### Screening crystals of space group Cm for a crystal with a given maximum zone-centre phonon frequency without LO shift

Using PET-OMAD-S+D3(BJ) in UPET, we calculate the maximum zone-centre phonon frequency without LO shift of 14 crystals of space group Cm one by one until a value of 298.0 cm⁻¹, within 10.0 cm⁻¹, turns up.

We start from the bulk modulus of each candidate, known from earlier calculations:

| candidate | bulk modulus (GPa) |
|---|---|
| AlGaInP3 | 79.77 |
| Mo4TeSe4S3 | 71.87 |
| YSc2AlN4 | 193.08 |
| Al4SbAsP2 | 72.88 |
| AlGaInSb3 | 51.95 |
| In8Se5S3 | 35.34 |
| AlGaInAs3 | 66.14 |
| YSc5GaN7 | 197.03 |
| Al6SbAsP4 | 78.51 |
| Al2GaIn3Sb6 | 49.53 |
| MoTeSe | 68.99 |
| AlGaInN3 | 174.00 |
| W4Te3Se5 | 69.90 |
| Al3Se2S | 37.77 |

We choose candidates with one rule in mind: in earlier results for crystals of space group Cm, those with a higher bulk modulus mostly had a higher maximum zone-centre phonon frequency without LO shift.

The calculation for Al2GaIn3Sb6, our first candidate, gives a maximum zone-centre phonon frequency without LO shift of 315.0 cm⁻¹. The last value is too high. A lower bulk modulus points to Al3Se2S, at 37.77 GPa, which gives 471.2 cm⁻¹. The rule of thumb fails for Al3Se2S, whose result moved away from the target. The bulk modulus alone does not settle it, so we keep going. Since the value exceeds the target, the next candidate was chosen with a lower bulk modulus. This is In8Se5S3, at 35.34 GPa, and the result was 298.2 cm⁻¹. This crystal meets the target, and the search ends after three runs.